A value of the thickness of a hydrogen-capped film with (110) faces is sought for which C (diamond) has an ionisation energy of 3.47 eV, within 0.02 eV. The ionisation energy is calculated with HSE06@PBE using GPAW. The crystal structures were relaxed beforehand with r2SCAN. Runs are limited to the following settings: 3.8, 8.8, 13.8 and 18.9 Å.

The initial run is carried out at 3.8 Å and gives 4.47 eV. The first run was made at an extreme of the available settings, and the value obtained was too high. Only the settings on one side therefore remain, and 13.8 Å is taken next. It gives 3.52 eV. The direction is correct, but a larger step is needed. At 18.9 Å, a value of 3.47 eV is found. With this result inside the tolerance, the search is complete after three runs.